# Search among crystals that contain lithium for a wanted elastic constant C11

This search went through 10 crystals that contain lithium to find one with an elastic constant C11 of 136 GPa, within 3 GPa, with the elastic constant C11 obtained for each candidate in turn from PET-OMat-S calculations in UPET.

The mean nearest-neighbour distance of each candidate was already known from earlier calculations and is listed below.

\begin{tabular}{lrr}
\hline
candidate & structure & mean nearest-neighbour distance (Å) \\
\hline
Li2AgP & P6\_3/mmc & 2.51 \\
CaLi2 & P6\_3/mmc & 3.25 \\
LiNi2Ge & Heusler & 2.45 \\
Li2InSb & P4/mmm & 2.98 \\
LiMg2 & P-3m1 & 3.08 \\
Li2AlPd & F-43m & 2.64 \\
LiAlS2 & I-42d & 2.32 \\
LiIn2Ir & Heusler & 2.83 \\
LiAl2Ir & Heusler & 2.61 \\
LiMgPdSn & F-43m & 2.82 \\
\hline
\end{tabular}

Among crystals that contain lithium, earlier results indicated that the elastic constant C11 was mostly lower where the mean nearest-neighbour distance was larger. The search was guided by this.

1. The first candidate was Li2AgP, whose elastic constant C11 came out at 124 GPa.
2. With the result too low, we chose LiNi2Ge, whose mean nearest-neighbour distance of 2.45 Å was smaller. Its calculation gave 137 GPa.

This was the crystal in question, found after two runs.